**Finding the pressure that gives AlInO3 (P6_3/mmc) a set density**

At which pressure does the density of AlInO3 (P6_3/mmc) come to 5.793 g/cm³, within 0.010 g/cm³? We find out with PET-OMat-S+D3(BJ) in UPET 0.3.1. Our data set gives results at 0, 3, 6 and 9 GPa only.

At 0 GPa the calculation gives 5.704 g/cm³. Our current result is too low. Because pressure raises the density, we choose 6 GPa next. That run gives 5.876 g/cm³.

A straight line through the last two runs reaches the target at about 3.1 GPa. The nearest available setting is 3 GPa. It gives 5.792 g/cm³. This is close enough. We end the search here.